Calculations with PBEsol in GPAW 26.7.0 were used to establish the pressure at which Ru (hcp) attained a Drude plasma energy of 9.16 eV, with a tolerance of 0.01 eV. The grid of settings comprised 0, 2.5, 5, 7.5 and 10 GPa only.

Starting at 0 GPa, we obtained 8.92 eV. A value that was too low came from the first run, which used an extreme setting. The remaining settings all lay on one side, so 5 GPa was taken next, with a result of 9.05 eV. According to a linear estimate based on the last two runs, the target lay at about 9.2 GPa. The next run was therefore made at 10 GPa, giving 9.16 eV. The result met the target of 9.16 eV within the tolerance, so no further runs were made.